Screening crystals that contain lanthanum for a chosen density of states near the Fermi level

Task: among 16 crystals that contain lanthanum, find one whose density of states near the Fermi level is 1.319 states/eV per atom, within 0.020 states/eV per atom. Candidates are computed one after another. We use PBEsol in the unnamed plane-wave code.

The table gives the mean nearest-neighbour distance for each candidate. These values come from earlier calculations.

```
candidate,mean nearest-neighbour distance (Å)
LaRh2Si2 (I4/mmm),2.5540
LaAl3Pd2 (P6/mmm),2.7215
LaMg2TaO6 (P4/mmm),2.2078
LaFe2PbO6 (R32),2.0431
LaTiGa4 (P6/mmm),2.6679
La2NiSiO6 (P4/mmm),1.9679
LaNiBP (P4/nmm),2.2193
KLaTaFeO6 (P4mm),2.0856
LaTiPt2 (Heusler),2.9436
LaInCu2 (Heusler),2.9336
La2TiRuO6 (P4/mmm),2.0890
LaZrN2 (R-3m),2.3580
La2C (R-3m),2.5579
LaC2 (I4/mmm),1.7351
La2Al3Sn (Pmm2),2.8180
LaRuSi (P4/nmm),2.6341
```

For crystals that contain lanthanum, mean nearest-neighbour distances and densities of states near the Fermi level mostly rise together in earlier results. So a larger mean nearest-neighbour distance points to a higher density of states near the Fermi level. The choice follows this rule. The first calculation is for La2NiSiO6. It yields 0.163 states/eV per atom. The result lies below the target. So we move to a larger mean nearest-neighbour distance. LaTiPt2, with 2.9436 Å, gives 1.313 states/eV per atom. This crystal fits. The search is complete after two runs.